### Worked example: the biaxial strain in the (001) plane at which TiO2 (C2/m) reaches a given density

We wish to know the biaxial strain in the (001) plane at which the density of TiO2 (C2/m) comes to 3.571 g/cm³, give or take 0.007 g/cm³. Calculations with Buckingham, carried out in LAMMPS, will settle the question. Only the settings 0, +0.8, +1.6 and +2.4 % can be computed. Intermediate values are not available.

A first calculation at 0 % yields 3.704 g/cm³. It is known that stretching a crystal usually lowers its density. With the present result too high, that points us towards +1.6 %, and the calculation there gives 3.615 g/cm³. The straight line through the last pair of points crosses the target at about +2.39 %, so the next run is at +2.4 %, the nearest setting. It yields 3.571 g/cm³. This meets the target of 3.571 g/cm³ within the tolerance, and the search ends after three runs.

The table that follows lists each run in turn, in the order in which it was made.

```json
[
  {"strain (%)": 0, "density (g/cm³)": 3.704},
  {"strain (%)": 1.6, "density (g/cm³)": 3.615},
  {"strain (%)": 2.4, "density (g/cm³)": 3.571}
]
```